The task here is to find the biaxial strain in the (001) plane at which Al2Ga2SiO8 (Cm) has a mean nearest-neighbour distance of 1.800 Å, allowing 0.001 Å either way. The calculations use PBEsol in VASP. I can only run the calculation at the following settings: -0.75, 0, +0.75 and +1.5 %.

At 0 % the calculation gives 1.797 Å. My result is too low at this point. Since stretching a crystal usually moves its atoms apart, the next setting should be +1.5 %. It gives 1.803 Å.

From the last two runs, a straight line suggests about +0.75 %. I take +0.75 %, the nearest available setting, which gives 1.800 Å. This result lies within the tolerance of the target value, so no further run is needed.

To close, I list the runs described above in the table below, kept in the order in which I ran them.

| strain (%) | mean nearest-neighbour distance (Å) |
|---|---|
| 0 | 1.797 |
| 1.5 | 1.803 |
| 0.75 | 1.800 |